Volume per atom of Te (P3_121) as a function of shear strain between [0001] and [1-100]

Goal: find the shear strain between [0001] and [1-100] at which Te (P3_121) has a volume per atom of 36.460 Å³, within 0.003 Å³. We use HSE06 calculations in the unnamed code. The data set covers 0, +1.5, +3 and +4.5 % and no other settings.

The search begins at 0 %, with a result of 36.532 Å³. At the end setting of the first run, the value was too high. So the search can only move one way. +3 % comes next, with a result of 36.459 Å³.

This is within the tolerance. The search ends here. The runs can be interpolated. This puts exactly 36.460 Å³ at about +2.96 %.